Goal: find the biaxial strain in the (0001) plane at which AlGaAsN (P3m1) has a mean nearest-neighbour distance of 2.0878 Å, within 0.0010 Å. We use PET-MAD-S 1.6 calculations in UPET. The data set covers -1.6, -0.8, 0, +0.8 and +1.6 % and no other settings.

At -1.6 %, the first run gives 2.0732 Å. The current value is too low. The next setting is 0 %, because stretching a crystal usually moves its atoms apart. The result is 2.0811 Å. A linear estimate places the target at about +1.36 %. So the next run is at +1.6 %, which gives 2.0904 Å. The last two runs give a linear estimate of about +1.15 %. The next run is at +0.8 %, the nearest available setting. It gives 2.0856 Å. No available setting works. +0.8 % gives a result on one side of 2.0878 Å and +1.6 % on the other. They are neighbours. Both miss the tolerance. The nearest result is 2.0856 Å, from +0.8 %. Interpolating between the two gives about +1.17 %.